Finding the thickness of a film with (110) faces that gives BAs (zinc blende) a chosen mean nearest-neighbour distance

We want to find the thickness of a film with (110) faces at which BAs (zinc blende) has a mean nearest-neighbour distance of 2.055 Å, give or take 0.001 Å. To do so, we run calculations with PBE in CP2K 2026.2. The calculations can only be carried out at a fixed set of settings, namely 6.8, 10.1, 13.5 and 16.9 Å.

We begin at 16.9 Å, which gives 2.068 Å. The first run already used a setting at one end of the available range, and its result came out too high. That leaves only settings on one side to try, so the next run uses 13.5 Å. It gives 2.064 Å. Continuing in the same direction, to 10.1 Å, gives 2.056 Å, since the previous step had not gone far enough. This is close enough to the target of 2.055 Å, so the search stops after three runs.